Finding the strain along [0001] under uniaxial stress that gives Sn5Te3Se2 (R-3m) a chosen density

We ask at which strain along [0001] under uniaxial stress the density of Sn5Te3Se2 (R-3m) reaches 6.453 g/cm³ within 0.004 g/cm³, and answer this with PBEsol calculations in VASP. We compute this quantity only at -2.4, -1.2, 0, +1.2 and +2.4 %.

At 0 %, the calculation yields 6.482 g/cm³. Because stretching a crystal usually lowers its density and the present value is too high, we choose +1.2 % as the next setting. It gives 6.462 g/cm³.

Moving further, to +2.4 %, gives 6.443 g/cm³, as the previous step went the right way but stopped short of the target. The neighbouring settings +1.2 % and +2.4 % bracket the target of 6.453 g/cm³, yet both results lie outside the tolerance. Setting +1.2 % comes closest at 6.462 g/cm³. Linear interpolation between the two places the target near +1.8 %.

The runs appear below in the sequence in which we performed them.

```
strain (%)  density (g/cm³)
0                     6.482
1.2                   6.462
2.4                   6.443
```